Share of Sn replaced by Ge and the shear modulus of Sn3N4 (P6_3/m)

This search looked for the share of Sn replaced by Ge that brought the shear modulus of Sn3N4 (P6_3/m) to 31.30 GPa, within 2.00 GPa, using PBEsol calculations in the unnamed plane-wave code. No runs were possible at settings other than 0, 66.7, 83.3 and 100 %.

The first calculation was done at 66.7 % and gave 54.48 GPa. The result lay above the target, and a second point was needed to find the direction. At 83.3 % the value was 64.90 GPa. From the last two runs, a linear estimate placed the target near 30 %. The closest setting that could be used was 0 %, where the value was 31.38 GPa. Since this lay within the tolerance, the search was complete.